Tuning the lattice parameter c of GaInN2 (Pmc2_1) by share of N replaced by As

Aim: the share of N replaced by As that brings the lattice parameter c of GaInN2 (Pmc2_1) to 6.497 Å, within 0.070 Å. Method: PET-MAD-S 1.6 in UPET. My calculations are restricted to the settings 0, 25, 50, 75 and 100 %, so I cannot evaluate any value in between.

I start at 100 %. The result is 6.858 Å. I began at the extreme setting of the range. That result was above the target, which leaves only the settings on one side. With 75 % I get 6.449 Å. This is close enough to 6.497 Å, so no further run is needed.